The pressure is varied until the minimum direct gap of Mg2Sn (antifluorite) equals 3.449 eV to within 0.020 eV. Each run is a calculation with r2SCAN0 in VASP. The geometries were taken from an earlier relaxation carried out with r2SCAN. Runs can be carried out at 2, 4, 6 and 8 GPa only.

The first run, at 8 GPa, gives 3.660 eV.

At the extreme setting used first, the computed value is too high. The remaining settings lie on a single side, and 4 GPa is taken next. It gives 3.452 eV.

As this lies within the tolerance, the search terminates here.